### Finding the share of Si replaced by Ge at which Li2Si2O5 (Ccc2) has a given band gap

The task is to find the share of Si replaced by Ge at which Li2Si2O5 (Ccc2) has a band gap of 4.38 eV. A deviation of 0.10 eV is allowed. Each run is a calculation with WC, done in SIESTA. The structures used here come from an earlier relaxation with LDA. A calculation is possible at 0, 25, 50, 75 and 100 %, but at no other setting.

The first setting is 0 %. The value there is 5.44 eV.
Since the first run sits at the end of the range and gives a value that is too high, only one direction is open. We try 50 %. This gives 4.33 eV.
This value is close enough to the target of 4.38 eV. The search stops here.
Between the runs, interpolation puts the exact value of 4.38 eV at about 47.7 %.